Search over thickness of a film with (0001) faces for a chosen mean nearest-neighbour distance of TlMo3Se3 (P6_3/m)

Goal: find the thickness of a film with (0001) faces that brings the mean nearest-neighbour distance of TlMo3Se3 (P6_3/m) to 2.669 Å, give or take 0.004 Å. Method: PBEsol, code: VASP. Only 4.5, 6.7, 8.9 and 11.2 Å are available as settings for a run.

Starting point: 6.7 Å, which gives 2.644 Å. That is too low, and a single run does not tell us which way to go, so we make a second run at 11.2 Å. It gives 2.666 Å. That is close enough to 2.669 Å to count, so the search ends after two runs.